One candidate at a time, PBE+D3 calculations in VASP give the effective hole mass of 11 crystals that contain sulfur, until one reaches 0.242 mₑ within 0.030 mₑ.

For each candidate, the minimum direct gap is already known from previous calculations:

| candidate | minimum direct gap (eV) |
|---|---|
| SrS (rock salt) | 2.9 |
| ZnCd3S4 (P-43m) | 1.3 |
| CdS (P6_3mc) | 1.1 |
| Al2SeS (R3m) | 2.4 |
| Ga4TeSe2S (P3m1) | 0.6 |
| Al4Se3S (P3m1) | 2.1 |
| Al4Te2SeS (P3m1) | 1.2 |
| Li2GePbS4 (I-4) | 1.7 |
| Ga4TeSeS2 (P3m1) | 0.4 |
| Na2S (antifluorite) | 2.6 |
| ZnBe3SeS3 (R3m) | 2.6 |

Among crystals that contain sulfur, a larger minimum direct gap has mostly gone with a larger effective hole mass in earlier results, and the search uses this.

1. The calculation for CdS, the first candidate, gives 0.314 mₑ.
2. Too high. The next candidate should have a smaller minimum direct gap, so we take Ga4TeSe2S (0.6 eV). Its result is 0.260 mₑ.

Its value matches the target of 0.242 mₑ within the tolerance, so this is the crystal the search looked for.